Which of 14 gallium-doped crystals has a substitution energy of -1.80 eV, within 0.10 eV? I calculate the substitution energy with PBEsol in VASP 6.6.1, one candidate at a time. For each candidate, the change in volume per atom is available from earlier calculations:

```
candidate  crystal structure                                                             defect  change in volume (%)
TaAlOs2              Heusler                                         Ga-doped, cell of 32 atoms                  0.07
Hg2TeS                  P3m1                                         Ga-doped, cell of 36 atoms                 -0.53
ScAlN2                  C2/m  Ga-doped, +1% biaxial strain in the (001) plane, cell of 32 atoms                  0.33
Al5Mo                 P6_322                                         Ga-doped, cell of 36 atoms                  0.03
Mg2TiSiO6                 R3                                         Ga-doped, cell of 40 atoms                  2.46
HfTi3Si8                Amm2                                         Ga-doped, cell of 36 atoms                  0.47
MgZn2CdO4               Amm2                                         Ga-doped, cell of 32 atoms                 -1.83
ScZr2InN4                R3m                                         Ga-doped, cell of 32 atoms                 -1.41
YAl3                P6_3/mmc                                         Ga-doped, cell of 24 atoms                 -0.17
ZnS                      R3m                                         Ga-doped, cell of 32 atoms                  1.33
MgZnTe2                P-4m2                                         Ga-doped, cell of 32 atoms                  1.23
Ge2SiN4               spinel                                         Ga-doped, cell of 28 atoms                  0.47
MgZnO2                  Amm2                                         Ga-doped, cell of 24 atoms                  2.06
Si2PbC3                 P3m1                                         Ga-doped, cell of 36 atoms                  0.89
```

Among gallium-doped crystals, those with a larger change in volume per atom have mostly shown a higher substitution energy in earlier results. I relied on this when selecting candidates.

The first candidate is Ga-doped Si2PbC3, with a substitution energy of 1.17 eV. The result is too high. I move to a smaller change in volume per atom and try Ga-doped ScZr2InN4 (-1.41 %), which gives -0.41 eV. Too high, so next comes Ga-doped MgZn2CdO4 with a smaller change in volume per atom of -1.83 %, giving -1.84 eV. This crystal meets the target of -1.80 eV, which ends the search.